At which biaxial strain in the (001) plane does the density of BiO2 (C2/c) reach 9.27 g/cm³, within 0.01 g/cm³? To answer this, calculations with PET-MAD-S 1.6 in UPET are run at several settings. The settings available for the runs are limited to 0, +1, +2 and +3 %.

A first calculation at 0 % returns 9.36 g/cm³. The result up to this point is too high. It is known that stretching a crystal usually lowers its density, so the setting has to be shifted accordingly, and with +2 % the calculation gives 9.19 g/cm³.

A linear estimate from the last two runs places the target at roughly +1.1 %, so the next run is at the nearest available setting, +1 %. It gives 9.28 g/cm³. With this result inside the tolerance, the search stops, having taken three runs in total.

The runs described above are gathered in the table that follows, arranged in the order in which they were performed.

\begin{tabular}{lr}
\hline
strain (\%) & density (g/cm³) \\
\hline
0 & 9.36 \\
2 & 9.19 \\
1 & 9.28 \\
\hline
\end{tabular}